Finding the pressure at which W2N3 (P6_3/mmc) reaches a target change in volume per atom

Which pressure gives W2N3 (P6_3/mmc) a change in volume per atom of -1.6 %? We accept results within 0.2 %. The calculations use the unnamed code with r2SCAN+D3(BJ). The available settings are 1.5, 3, 4.5 and 6 GPa. Runs at any other setting are not possible.

The first run, at 6 GPa, gives -4.7 %. The first run already sat at an end of the range and came out too low. So the search can only move in one direction. We try 3 GPa next. It gives -2.7 %. By a straight line through the last two runs, the target lies near 1.3 GPa. The nearest setting is 1.5 GPa. It yields -1.5 %. This meets the target. At 1.5 GPa, the value is -1.5 %. The search took three runs.